Finding a crystal with a wanted effective hole mass among crystals of space group C2/m

Among 12 crystals of space group C2/m, I looked for one with an effective hole mass of 1.46 mₑ, within 0.05 mₑ, calculating the effective hole mass with r2SCAN in VASP 6.6.1 for one candidate at a time.

The table below lists the band gap of each candidate, as known from earlier calculations.

```
candidate     band gap (eV)
CdPb4Te5                0.6
Li2ScAsS4               1.8
RbAuI3                  0.8
YScN2                   0.5
Sc4Al3N7                0.8
Y2Hf2O7                 4.9
HfTi2SiO8               2.2
LuYO3                   4.7
Mg3Te2S                 0.9
HfSi2GeO8               4.1
YSc8Ga2InN12            0.8
Hg2Pb3S5                0.4
```

Among crystals of space group C2/m, a larger band gap has mostly gone together with a larger effective hole mass in earlier results, and this guided the search.

The first calculation, for YSc8Ga2InN12, gave 0.40 mₑ.

This value is too low. A larger band gap was called for, so I chose HfSi2GeO8, at 4.1 eV, which gave 1.48 mₑ.

This crystal is therefore the one sought, found after two runs.